The aim is to find the share of Se replaced by Te at which the formation energy of Nb2W2Se3S5 (Pm) reaches -0.9048 eV/atom, within 0.0090 eV/atom. Calculations with PBE+D3(BJ) in VASP answer this. The search is restricted to 0, 33.3, 66.7 and 100 %, since runs are possible at these settings alone.

At 100 %, the result is -0.7313 eV/atom. The first run was made at an extreme setting. Its result was too high. This left only the settings on one side as candidates. The next choice was 33.3 %, which gave -0.8534 eV/atom. A linear estimate puts the target at roughly 5 %. The nearest setting, 0 %, gives -0.9059 eV/atom. With this result, the target of -0.9048 eV/atom is met within the tolerance. The search is complete.